The question is which of 12 crystals that contain arsenic has a volume per atom of 19.7 Å³, within 0.5 Å³. The volume per atom is calculated with MACE-MPA-0 in MACE, one candidate at a time.

The mean atomic mass of each candidate is already known and is listed below.

```
candidate            mean atomic mass (u)
Ga3In2As3N2 (Imm2)                   69.2
Al3AsN2 (Imm2)                       30.6
Bi6Sb2AsPCl2O8 (P1)                  90.1
TaReWAsP2 (Cm)                      114.6
Al2GaSb2As (Imm2)                    73.7
YScAsTe (Cm)                         84.1
SrAl2GaAs (P3m1)                     57.2
Li9Sb2As (Cmcm)                      31.7
LiHgAs3O6 (R3)                       48.0
SrCdAs2O7 (P-1)                      42.0
Li2TaAsO6 (R3)                       36.6
Ca2Li2SbAs (Pmm2)                    48.5
```

Earlier results for crystals that contain arsenic point to a rule that holds for most of them: a higher mean atomic mass goes with a larger volume per atom. The candidates were picked on that basis.

I started with Li9Sb2As. Its volume per atom comes out as 18.6 Å³. Below the target. Li2TaAsO6 has a higher mean atomic mass, 36.6 u, and gives 10.0 Å³. Against the rule of thumb, Li2TaAsO6 moved the value away from the target. The mean atomic mass evidently does not decide alone. I continued from there. Since the value is too low, the next choice is YScAsTe, whose mean atomic mass is higher at 84.1 u. The result is 25.1 Å³. The last two results give a linear estimate of about 67.1 u for the mean atomic mass. Among the remaining candidates, Ga3In2As3N2 is nearest at 69.2 u. It gives 20.2 Å³. This crystal is the one being sought, so the search ends after four runs.